## Screening of crystals with the Heusler structure that contain silver for shear modulus

The aim is to find, among 10 crystals with the Heusler structure that contain silver, one with a shear modulus of 18 GPa to within 2 GPa. Candidates are calculated one after another using PET-MAD-S 1.6 in UPET. Values of the formation energy, taken from earlier calculations, are shown for every candidate in the table.

| candidate | formation energy (eV/atom) |
|---|---|
| AgRu2W | 0.2918 |
| NbAgRu2 | 0.0924 |
| Li2AlAg | -0.1138 |
| Cu2AgRh | 0.1025 |
| Cu2AgSn | 0.0855 |
| Ca2AgSb | -0.7443 |
| LiAlAg2 | -0.2165 |
| LiGaAg2 | -0.1972 |
| LiInAg2 | -0.2138 |
| LiAg2Sn | -0.1975 |

Among crystals with the Heusler structure that contain silver, a higher formation energy has mostly gone with a higher shear modulus in earlier results. The choice of candidate follows this.

First in line is Cu2AgRh. Its calculated shear modulus is 40 GPa. Too high a result leads to LiGaAg2, a candidate with a lower formation energy (-0.1972 eV/atom). The calculation gives 28 GPa. Since the result exceeds the target, the next candidate is LiInAg2, with a lower formation energy of -0.2138 eV/atom. Its result is 17 GPa. That crystal meets the target of 18 GPa, and the search stops here.